### Candidate search for a given transverse speed of sound among crystals of three elements

Search among 8 crystals of three elements for a transverse speed of sound of 2.84 km/s, within 0.10 km/s. Method: PBE in VASP, one candidate per run.

The table lists the mean atomic mass of each candidate, known beforehand.

| candidate | mean atomic mass (u) |
|---|---|
| Al5GaN6 (R3) | 24.06 |
| MgHfO3 (R-3) | 50.16 |
| HfZnP2 (R3m) | 76.45 |
| InB3N4 (P-43m) | 25.41 |
| GeSnO4 (Cmmm) | 42.56 |
| SnSiO4 (P2) | 35.13 |
| LaAl3Ni (I4mm) | 55.71 |
| GeSnN2 (R-3m) | 54.84 |

Guide for the choice: in earlier results on crystals of three elements, those with a higher mean atomic mass mostly had a lower transverse speed of sound.

Starting with GeSnO4, the calculation gives 3.95 km/s. Too high. Next is GeSnN2, with the higher mean atomic mass of 54.84 u, giving 3.16 km/s. The last two results, joined by a straight line, place the target near a mean atomic mass of 59.81 u. LaAl3Ni, with 55.71 u, is closest of those left. Result: 3.14 km/s. Above target. HfZnP2, whose mean atomic mass is higher at 76.45 u, gives 1.67 km/s. In total, four runs were made. The wanted mean atomic mass was expected between 55.71 u and 76.45 u, judging by the results and the rule that directed the search. The untried candidates all lie outside this range. The closest result belongs to LaAl3Ni: 3.14 km/s.